The aim is to find, among 11 films that contain aluminium, one with an electron affinity of 4.339 eV within 0.040 eV. Candidates are calculated one by one using HSE06+D3(BJ) in VASP. Structural relaxation was carried out separately, using PBE, before the properties were calculated. Values of band gap from earlier calculations are available for all candidates:

```
candidate           crystal structure                     film  band gap (eV)
AlAs(110)                 zinc blende                   10.1 Å           1.46
AlInS3(11-20)                     R3c                   12.7 Å           2.45
Al2GaAsP2(11-20)                 P3m1                    5.9 Å           1.09
Al2AsP(11-20)                     R3m                    7.9 Å           1.96
AlGaBiSb(11-20)                   R3m                    4.5 Å           1.58
Al2Ga2InAs5(11-20)                R3m                    8.2 Å           1.77
AlGa2SbAs2(11-20)                P3m1                    8.3 Å           1.54
Al2O3(100)                       C2/m                   17.4 Å           5.94
Al3Ga2As3P2(100)                 Imm2                    8.0 Å           1.91
Al5Sb2As3(110)                      –  10 Å, Sb at the surface           0.89
Al3SbAsP(11-20)                  P3m1                    4.1 Å           2.58
```

For films that contain aluminium, earlier calculations indicate that a smaller electron affinity mostly accompanies a larger band gap. The candidates are ranked accordingly.

The first candidate is Al2AsP(11-20), with a calculated electron affinity of 4.044 eV. As the value falls short of the target, a crystal with a smaller band gap is chosen next. This is AlGa2SbAs2(11-20), at 1.54 eV, and the result is 3.782 eV. The rule of thumb fails for AlGa2SbAs2(11-20), whose result lies further from the target. The band gap alone does not decide the outcome, and the search carries on. Since the value is too low, Al2GaAsP2(11-20) is tried next because of its smaller band gap of 1.09 eV. Its result is 4.829 eV. From the last two results, a linear estimate places the target at about 1.30 eV in band gap. Among those left, AlAs(110) is nearest, with 1.46 eV, and returns 4.351 eV. With this result inside the tolerance, the crystal sought has been found.